Matching a wanted surface energy among films with (11-20) faces

Among 11 films with (11-20) faces, we search for one with a surface energy of 0.61 J/m², within 0.06 J/m², calculating each candidate in turn with PBE in GPAW 26.7.0. From earlier calculations, the mean nearest-neighbour distance of each candidate is known. The values are as follows.

| candidate | crystal structure | film | mean nearest-neighbour distance (Å) |
|---|---|---|---|
| Ni2AsI(11-20) | P-6m2 | 5.6 Å | 2.3827 |
| TaSiC2(11-20) | P6_3mc | 6.4 Å | 1.9058 |
| SrZn2As2(11-20) | P-3m1 | 4.3 Å | 2.5979 |
| Ga2InAs3(11-20) | P3m1 | 4.2 Å | 2.4769 |
| NaGeN(11-20) | P6_3mc | 6.2 Å | 2.0380 |
| GaInSb2(11-20) | R3m | 6.8 Å | 2.7306 |
| Si3Ge4C(11-20) | P3m1 | 9.5 Å | 2.2374 |
| SiSnC2(11-20) | R3m | 10.0 Å | 1.9296 |
| Cd2SeS(11-20) | P3m1 | 8.6 Å | 2.5393 |
| Ga3CoCu(11-20) | P3m1 | 4.1 Å | 2.4558 |
| AlIn2As2P(11-20) | P3m1 | 6.3 Å | 2.5158 |

Among films with (11-20) faces, a larger mean nearest-neighbour distance mostly goes with a lower surface energy, according to earlier results. The search uses this to pick its next candidate.

First up is GaInSb2(11-20), yielding 0.40 J/m².

That is too low, so we pick a crystal with a smaller mean nearest-neighbour distance: SrZn2As2(11-20), with 2.5979 Å. It gives 0.50 J/m².

The last two results, joined by a straight line, suggest a mean nearest-neighbour distance of about 2.4519 Å. Among those left, Ga3CoCu(11-20) (2.4558 Å) fits best. Its result is 1.10 J/m².

A straight line through the last two results puts the target at a mean nearest-neighbour distance of about 2.5718 Å. Of the remaining candidates, Cd2SeS(11-20) comes nearest with 2.5393 Å, and it gives 0.26 J/m².

On a straight line, the target sits at a mean nearest-neighbour distance around 2.5045 Å. We pick AlIn2As2P(11-20), whose mean nearest-neighbour distance of 2.5158 Å comes closest, and obtain 0.59 J/m².

After five runs, AlIn2As2P(11-20) delivers 0.59 J/m² and meets the target.